Picking a crystal from crystals of space group P-62m by its maximum atomic spin moment

Among 11 crystals of space group P-62m, I wanted one with a maximum atomic spin moment of 2.14 μB, to within 0.10 μB. The maximum atomic spin moment was calculated with PBEsol in Quantum ESPRESSO 7.5 for one candidate at a time.

The density of states near the Fermi level of each candidate is already known from earlier calculations, and I list it in the table below.

```json
[
  {"candidate": "ScV3As5", "DOS within 0.2 eV of the Fermi level (states/eV per atom)": 0.81},
  {"candidate": "MnFeAs", "DOS within 0.2 eV of the Fermi level (states/eV per atom)": 0.56},
  {"candidate": "MnAuP", "DOS within 0.2 eV of the Fermi level (states/eV per atom)": 0.76},
  {"candidate": "Co5Cu", "DOS within 0.2 eV of the Fermi level (states/eV per atom)": 0.73},
  {"candidate": "MnPdGe", "DOS within 0.2 eV of the Fermi level (states/eV per atom)": 0.36},
  {"candidate": "MnCoP", "DOS within 0.2 eV of the Fermi level (states/eV per atom)": 0.59},
  {"candidate": "MnRuAs", "DOS within 0.2 eV of the Fermi level (states/eV per atom)": 0.49},
  {"candidate": "NbMnSi", "DOS within 0.2 eV of the Fermi level (states/eV per atom)": 0.68},
  {"candidate": "MnNiP", "DOS within 0.2 eV of the Fermi level (states/eV per atom)": 0.60},
  {"candidate": "Fe2P", "DOS within 0.2 eV of the Fermi level (states/eV per atom)": 1.10},
  {"candidate": "MnPdSi", "DOS within 0.2 eV of the Fermi level (states/eV per atom)": 0.69}
]
```

In earlier results for crystals of space group P-62m, the maximum atomic spin moment is mostly smaller when the density of states near the Fermi level is higher. This trend guides the choice.

I started with MnPdSi, which gives 2.43 μB.

Since the result is above the target, I picked MnAuP, with a higher density of states near the Fermi level of 0.76 states/eV per atom. Its result is 3.30 μB.

MnAuP did not follow the rule of thumb and moved away from the target, so density of states near the Fermi level alone does not decide it. The search goes on. To bring the value down I chose Fe2P, with a higher density of states near the Fermi level (1.10 states/eV per atom). It gives 2.08 μB.

This is the crystal I was looking for, so the search ends here.